Here we have 11 crystals that contain nitrogen. We want one whose Debye temperature is 857.06 K, give or take 20.00 K. The runs use PET-OMat-S in UPET, one candidate at a time. We start from the mean atomic mass, which is known for all candidates:

| candidate | mean atomic mass (u) |
|---|---|
| HfTiN2 (P2/m) | 64 |
| HoN (rock salt) | 89 |
| AlWN2 (Imm2) | 60 |
| HfTi7N8 (P2/m) | 39 |
| In8Sb3As4N (P3m1) | 100 |
| Ti4SiN3 (P6_3/mmc) | 33 |
| Sc2AlN3 (Immm) | 26 |
| Ti6VC2N5 (R3m) | 31 |
| YSc2N3 (Immm) | 37 |
| Ce2AsN (R-3m) | 92 |
| YAl2InN4 (P-42m) | 39 |

Earlier results for crystals that contain nitrogen show a pattern. Those with a higher mean atomic mass mostly have a lower Debye temperature. We use this to choose the next candidate. We start with In8Sb3As4N. The result is 166.38 K. The value is below the target. Next comes Sc2AlN3, whose mean atomic mass is lower at 26 u. The result is 891.34 K. Linear estimate puts the mean atomic mass at about 29 u, so Ti6VC2N5 (31 u) is next. It gives 863.50 K. So this is the crystal we were looking for.